# Finding the strain along [010] under uniaxial stress that gives MnFeNi (Cm) a chosen mean nearest-neighbour distance

I want to find the strain along [010] under uniaxial stress at which MnFeNi (Cm) has a mean nearest-neighbour distance of 2.4525 Å, within 0.0006 Å. For this I use PBE in VASP. The runs I have available cover -1.5, -0.75, 0, +0.75 and +1.5 % and nothing in between.

At 0 % I obtain 2.4496 Å.

I have a value that is too low. Because stretching a crystal usually moves its atoms apart, the next setting to try is +0.75 %, and it yields 2.4524 Å. This is close enough to the target of 2.4525 Å, and the search ends after two runs.